One by one, 14 crystals that contain sulfur are calculated with WC in FLEUR, with the goal of finding a minimum direct gap of 2.041 eV within 0.100 eV. Structural relaxation had been carried out beforehand with PBEsol, and these structures were used without change. The following table gives the mean atomic mass, already available for all candidates.

| candidate | structure | mean atomic mass (u) |
|---|---|---|
| ZnHgS2 | R3m | 83 |
| BaPb3Se2S2 | R-3m | 123 |
| Mg2SeS | R-3m | 40 |
| Pb4Te2SeS | P2/m | 149 |
| SrS | rock salt | 60 |
| ZrHfS4 | P-4m2 | 66 |
| Ge3TeSeS | Cm | 76 |
| ZnS | P6_3mc | 49 |
| Sr2SO | P4/mmm | 56 |
| Mg2TeS | R3m | 52 |
| AlAgS2 | P3m1 | 50 |
| Lu2AlGaS5O | Cm | 62 |
| Mg2SeS | P3m1 | 40 |
| MgZn3Se2S2 | P3m1 | 55 |

Earlier results for crystals that contain sulfur show that those with a higher mean atomic mass mostly have a smaller minimum direct gap. This trend guides the choice among the candidates.

For ZrHfS4, the first candidate, the calculated minimum direct gap is 0.759 eV.

This is too low, so a crystal with a lower mean atomic mass is chosen next: Mg2SeS (R-3m), with a mean atomic mass of 40 u. It gives 2.714 eV.

Drawing a straight line through the two most recent results, the target corresponds to a mean atomic mass of roughly 49 u. Of the candidates left, ZnS (49 u) is nearest, and its result is 2.093 eV.

That crystal meets the target within the tolerance, so the search concludes here, having taken three runs.